Among 8 crystals of the NiAs type, I look for a Fermi velocity of 8.916 ×10⁵ m/s within 0.200 ×10⁵ m/s. Each candidate is calculated in turn with optB88-vdW in CP2K.

I start from the volume per atom values of the candidates, known from earlier calculations and collected in the following table.

```
candidate  volume per atom (Å³)
TaN                      10.808
TcN                       9.791
AuSi                     18.628
PdGe                     17.782
GaP                      17.869
MoC                      10.395
MoN                      10.331
NbS                      15.767
```

In earlier results for crystals of the NiAs type, candidates with a larger volume per atom mostly showed a higher Fermi velocity. I choose the next candidate accordingly. GaP is calculated first and gives 7.256 ×10⁵ m/s. The value lies below the target, so I select AuSi, with a larger volume per atom of 18.628 Å³. I find 8.985 ×10⁵ m/s. The calculation for AuSi gives 8.985 ×10⁵ m/s and thus meets the target. In total, I needed two runs.